Goal: a mean nearest-neighbour distance of 2.3474 Å (tolerance 0.0300 Å) among 14 crystals of four elements. Method: PBEsol in VASP, one candidate per run. The table below lists the mean atomic mass of each candidate, which was already known.

| candidate | structure | mean atomic mass (u) |
|---|---|---|
| Mg2TaFeO6 | Fm-3m | 38 |
| LiInCuAu | F-43m | 96 |
| AlIn3Sb2P2 | Amm2 | 85 |
| YSc6InN8 | C2/m | 37 |
| InCo3CuAg | P3m1 | 77 |
| Ti2Cr2CN3 | Cmmm | 32 |
| Sr2FeMoO6 | Fm-3m | 42 |
| LaZn2InAs | P4/nmm | 92 |
| Ge2SnTe2Se | P-3m1 | 100 |
| CuAgB2H8 | P3m1 | 17 |
| TiVMnNi | P4mm | 53 |
| Ni2PtRuSi4 | Pm | 66 |
| TaNb2V3C6 | P-6 | 49 |
| TiCo2RuSi8 | P4/mmm | 41 |

Among crystals of four elements, earlier results indicate that a higher mean atomic mass usually comes with a larger mean nearest-neighbour distance. This tells me which candidate to try.

My first calculation was for InCo3CuAg. It gave 2.5173 Å. The result is above the target. Next came Ni2PtRuSi4, with a lower mean atomic mass of 66 u, which gave 2.3182 Å. With this result inside the tolerance, I have found the crystal, after two runs.